We want the biaxial strain in the (001) plane at which Bi4PClO4 (C2/m) has a band gap of 0.94 eV. A deviation of up to 0.01 eV is acceptable. The calculations use HSE06@PBE in GPAW 26.7.0. Structure relaxation was done separately, with PBE. Only the settings -3, -2, -1 and 0 % are open to us.

We begin at 0 %. The result is 0.98 eV.
The first run used an extreme setting. Its value is too high. Only settings on one side remain. The next run uses -2 %. It gives 0.88 eV.
A straight line through the last two runs reaches the target at about -0.8 %. The nearest available setting is -1 %. It gives 0.93 eV.
The target was 0.94 eV. This result lies within the tolerance, so we stop after three runs.